A hunt through crystals that contain palladium for a given mean nearest-neighbour distance

Among 11 crystals that contain palladium, we search for one with a mean nearest-neighbour distance of 2.60 Å, within 0.03 Å, calculating each candidate in turn with r2SCAN+rVV10 in VASP. The search can draw on the mean atomic mass, known for all candidates and listed below.

| candidate | structure | mean atomic mass (u) |
|---|---|---|
| ScPdSn | half-Heusler | 90.0 |
| Y3Al3Ni2Pd | P-6 | 63.5 |
| YPd3 | Cu3Au type | 102.0 |
| Li2AuPd | Heusler | 79.3 |
| PdS2 | Pa-3 | 56.8 |
| LuPd3 | Cu3Au type | 123.6 |
| Fe2CoPd | P3m1 | 69.3 |
| InAu2Pd | P4/mmm | 153.8 |
| PdAs6H12O4 | C2/m | 27.5 |
| LiPd2Ge | Heusler | 73.1 |
| Pd5B | I4/mmm | 90.5 |

Earlier data on crystals that contain palladium suggest that the mean atomic mass and the mean nearest-neighbour distance rise together: a higher mean atomic mass mostly comes with a larger mean nearest-neighbour distance. The choice of candidates follows this.

We begin with InAu2Pd, which gives 2.88 Å. Too high. We turn to LuPd3, whose mean atomic mass is lower at 123.6 u, and obtain 2.86 Å. To bring the value down, we try YPd3, with a mean atomic mass of 102.0 u, which is lower. It returns 2.89 Å. YPd3 goes the wrong way, which shows that the mean atomic mass alone does not decide the outcome. We carry on. Since the value lies above the target, we choose Li2AuPd for its lower mean atomic mass, 79.3 u. Its result is 2.59 Å. That matches the target of 2.60 Å, and the search ends after four runs.